**Finding the biaxial strain in the (110) plane that gives ZrO2 (P4_2/nmc) a chosen minimum optical phonon frequency**

The aim is to find the biaxial strain in the (110) plane at which ZrO2 (P4_2/nmc) has a minimum optical phonon frequency of 138.89 cm⁻¹, within 0.90 cm⁻¹. Method: PBEsol in VASP. The search is limited to -2, -1, 0, +1 and +2 %, as runs at other settings are not possible.

At 0 % the result is 117.50 cm⁻¹. The result is too low, and a single run cannot tell which way to move. At +2 % it is 73.36 cm⁻¹. A linear estimate from the last two runs puts the target near −1.0 %. The closest setting, −1 %, gives 136.32 cm⁻¹. The step helped but not enough. Going further, to −2 %, gives 138.52 cm⁻¹. At −2 % the result is 138.52 cm⁻¹, which meets the target of 138.89 cm⁻¹ after four runs.